For 13 crystals that contain phosphorus, the question is which one reaches a band gap of 0.33 eV within 0.03 eV. One candidate after another is calculated with PBEsol, using Quantum ESPRESSO.

Listed below is the mean atomic mass of each candidate, known before the search.

| candidate | structure | mean atomic mass (u) |
|---|---|---|
| AlIn4As3P2 | I-4m2 | 77.3 |
| Ga3In3As5P | Cm | 79.9 |
| Ga5As4P | Cm | 67.9 |
| Hg2PI | R3m | 139.8 |
| TaAsP | C2/m | 95.6 |
| Ga4SbAs2P3 | Cm | 64.3 |
| GaIn2SbP2 | P3m1 | 80.5 |
| B7PN6 | I-4m2 | 13.6 |
| AlB3P2N2 | P3m1 | 18.7 |
| Ga3Bi2P | I-4m2 | 109.7 |
| Ga4InAsP4 | I-4 | 59.3 |
| Na6AsPSe8 | P-4 | 54.7 |
| Al2BP3 | Imm2 | 26.3 |

Previous results show a trend within crystals that contain phosphorus: a higher mean atomic mass mostly goes with a smaller band gap. The search uses this to choose.

As a starting point, Na6AsPSe8 is calculated, giving a band gap of 0.59 eV. Because the last result is too high, AlIn4As3P2 is chosen next for its higher mean atomic mass, 77.3 u. It yields 0.35 eV. This crystal is therefore the one sought, and the search ends.